# Which biaxial strain in the (111) plane brings SrTe (rock salt) to the wanted mean nearest-neighbour distance

You wanted to know at which biaxial strain in the (111) plane SrTe (rock salt) has a mean nearest-neighbour distance of 3.3063 Å, to within 0.0020 Å. I ran PBEsol in VASP 6.6.1 at several settings to find out. Keep in mind that the calculations can only be done at -3.6, -2.4, -1.2 and 0 %.

I started at -1.2 %, which gave 3.2932 Å.

With the current value too low, and given that stretching a crystal usually moves its atoms apart, the sensible next step was 0 %. It produced 3.3071 Å. This lands close enough to the target of 3.3063 Å, and the search ended after two runs.